Finding a crystal with a target band gap among crystals that contain bismuth

The aim is to find, among 13 crystals that contain bismuth, a crystal whose band gap is 1.148 eV to within 0.080 eV. The band gap was computed with r2SCAN in GPAW 26.7.0, one candidate at a time. The following table lists the formation energy of each candidate, taken from earlier calculations.

| candidate | structure | formation energy (eV/atom) |
|---|---|---|
| SnBi2Se4 | I-4m2 | -0.3250 |
| LiBiTe2 | I4_1/amd | -0.5607 |
| Li6BiSb | R-3m | -0.6722 |
| Cs2AgBiI5Br | I4mm | -1.2007 |
| Au4PbBi | F-43m | -0.0323 |
| CdSnBiSb | I2_12_12_1 | -0.0224 |
| BaCaPd4Bi4 | I4/mmm | -0.4807 |
| Li12BiSb3 | Pm-3m | -0.6986 |
| SrPd2BiP | I4mm | -0.7022 |
| LuAl2BiO6 | Fm-3m | -2.7497 |
| Tl2AgBiCl6 | Fm-3m | -1.0479 |
| SnBiPS6 | R3 | -0.2097 |
| KZnBi | P4/nmm | -0.3531 |

In earlier results for crystals that contain bismuth, the formation energy and the band gap mostly move in opposite directions, so that a higher formation energy goes with a smaller band gap. We use this to pick candidates.

For the first candidate, SrPd2BiP, the calculation yields a band gap of 0.000 eV. Since the result is too low, we moved to a lower formation energy and calculated Cs2AgBiI5Br (-1.2007 eV/atom), obtaining 1.144 eV. With this result, the crystal is identified after two runs.